For Te (P3_121), we searched for the strain along [11-20] under uniaxial stress at which the uniaxial stress equals -0.674 GPa to within 0.060 GPa, using PBE+D3(BJ) as implemented in VASP. The setting can take only the values -2, -1, +1 and +2 %, and no other values were available for the calculations.

Starting at +2 %, we obtain 0.548 GPa. At this point the value is too high. It is known that more stretching needs more tensile stress. Following this, we chose +1 %, which gives 0.282 GPa. Fitting a straight line to the last two points gives an estimate of about -2.6 %. The next run is at the nearest available setting, -2 %, and gives -0.709 GPa. This is within the tolerance of the target, and the search ends here.